At what biaxial strain in the (100) plane does the volume per atom of ScTaO4 (Cmc2_1) reach 12.920 Å³, within 0.020 Å³? Calculations with PBE in Quantum ESPRESSO 7.5 are used to answer this. Calculations are available at the following settings only: -0.8, 0, +0.8 and +1.6 %.

The search begins at 0 %, which gives 13.060 Å³. The search has so far produced a value that is too high. Because stretching a crystal usually gives it more volume, it proceeds to -0.8 %, where the result is 12.917 Å³. The result meets the target within the tolerance, and the search stops here, after two runs.